Screening crystals of space group P3m1 for a chosen density

Calculations with PBE+D4 in CP2K, one candidate at a time, are to find which of 16 crystals of space group P3m1 has a density of 5.4 g/cm³ within 0.1 g/cm³. Already known for each candidate is the mean atomic mass, listed as follows.

| candidate | mean atomic mass (u) |
|---|---|
| Ga2PN | 46.1 |
| AlGa2As3 | 65.2 |
| Cd6Se5S | 91.8 |
| Cu2AuI3 | 117.5 |
| GaInAs2 | 83.6 |
| AlGaTeSe | 75.8 |
| Cd5HgTe4Se2 | 119.2 |
| Al2GaAs3 | 58.1 |
| AlIn2AsP2 | 65.6 |
| Al2AsP | 40.0 |
| In2Se2S | 83.9 |
| InBPN | 42.7 |
| In3SbP2 | 88.0 |
| Al2GaSb2As | 73.7 |
| AlBN2 | 16.5 |
| AlBSbAs | 58.6 |

In crystals of space group P3m1, as earlier results show, the density mostly rises with the mean atomic mass, being higher where the mean atomic mass is higher, and the choice follows this.

The calculation for Cd5HgTe4Se2, taken first, yields 6.0 g/cm³. Since the result lies above the target, the next candidate should have a lower mean atomic mass. The choice is Cd6Se5S (91.8 u), giving 5.4 g/cm³. The result meets the target of 5.4 g/cm³ within the tolerance, so this is the crystal sought.